**Matching a given minimum direct gap among crystals that contain antimony**

The aim is to find which of 14 crystals that contain antimony has a minimum direct gap of 1.400 eV, within 0.080 eV. The minimum direct gap is calculated for one candidate at a time with PBE+D3(BJ) in GPAW. The formation energy of each candidate, known from earlier calculations, is listed in the following table.

```
candidate            formation energy (eV/atom)
SbAsTe2S (R3m)                          −0.1496
SnSb2O6 (R3)                            −1.2703
Sb4AsTe4Br (Cm)                         −0.1334
ScSb3Te5Se (Pm)                         −0.4322
BiSbSe2Cl2 (P2_1/m)                     −0.6616
Sb2SeSI2 (P2_1/m)                       −0.5192
Sb3AsTe4Se2 (Pm)                        −0.1157
CuSbCl2F2 (Pmn2_1)                      −1.2305
Bi2Sb4Te3Se6 (C2/m)                     −0.2322
AlSb (zinc blende)                      −0.0889
TaSbF8 (Cmmm)                           −2.6577
Cu2BiSbS4 (P2_1/m)                      −0.3540
BiSbBr6 (C2)                            −0.9116
Al3SbAsP (Cm)                           −0.3330
```

Previous results for crystals that contain antimony show formation energy and minimum direct gap varying in opposite directions in most cases, those with a higher formation energy having a smaller minimum direct gap. This was used to direct the search. Starting with Al3SbAsP, the calculated value is 0.874 eV. This result is too low, so a crystal with a lower formation energy is taken next: BiSbSe2Cl2, with −0.6616 eV/atom. It gives 1.487 eV. From the last two results, a linear estimate gives a formation energy of roughly −0.6150 eV/atom. The nearest remaining candidate, Sb2SeSI2, has −0.5192 eV/atom and gives 1.397 eV. As the result lies within the tolerance, the search ended with this crystal.